The task is to find the share of P replaced by Sb at which Ga5AsP4 (I-4) has a density of 5.3 g/cm³, to within 0.1 g/cm³. The calculations use PET-OMat-S+D3(BJ) in UPET. Keep in mind that runs exist only for 0, 25, 50, 75 and 100 %, so the answer must be one of these settings.

Run one is made at 100 %. It gives 5.5 g/cm³.

The search began at one boundary of the settings, where the value proved too high. Moving to the only side left, it tries 75 % and finds 5.3 g/cm³.

That result is close enough to the target of 5.3 g/cm³, and no further runs are needed.